At which biaxial strain in the (001) plane does the band gap of MgAg2SiS4 (I-4) come to 1.54 eV, to within 0.01 eV? Calculations with PBEsol in Quantum ESPRESSO are used to find out. Calculations are available only at the following settings: 0, +1.5, +3 and +4.5 %.

At +3 %, the calculated value is 1.60 eV. This is above the target. Since one run does not show which direction to take, a second run is made at +1.5 %. It gives 1.65 eV. A linear estimate from the last two points puts the target near +4.8 %. The run at +4.5 %, the closest available setting, gives 1.53 eV. This is within the tolerance, and the search ends.